Screening crystals of space group C2/m for a set Fermi velocity

Among 9 crystals of space group C2/m, we search for one with a Fermi velocity of 7.662 ×10⁵ m/s, within 0.300 ×10⁵ m/s, calculating each candidate in turn with PBEsol in VASP.

The table below shows the volume per atom of every candidate, taken from earlier calculations.

| candidate | volume per atom (Å³) |
|---|---|
| Al2CoRh | 12.9 |
| AlGaSbAs | 20.3 |
| Fe3Ni | 10.8 |
| Al2NiRh | 13.0 |
| GaPb | 24.1 |
| AgPt2Ir | 15.1 |
| Co2NiPt | 11.7 |
| NbRe2Mo | 15.4 |
| Hg3Sn | 24.4 |

In earlier results for crystals of space group C2/m, candidates whose volume per atom is larger mostly have a Fermi velocity that is higher. This guides which one the search tries.

1. Al2NiRh goes first, with a Fermi velocity of 4.314 ×10⁵ m/s.
2. The result falls short. The next candidate, NbRe2Mo, has a larger volume per atom of 15.4 Å³ and yields 6.247 ×10⁵ m/s.
3. That is too low, so we pick a crystal with a larger volume per atom: AlGaSbAs, with 20.3 Å³. It gives 10.840 ×10⁵ m/s.

The search rule and the data collected over three runs agree on where to look: a volume per atom between 15.4 Å³ and 20.3 Å³. The list of untried candidates, however, holds nothing in that interval, and the search ends there. Of all the crystals tested, NbRe2Mo comes closest, with 6.247 ×10⁵ m/s.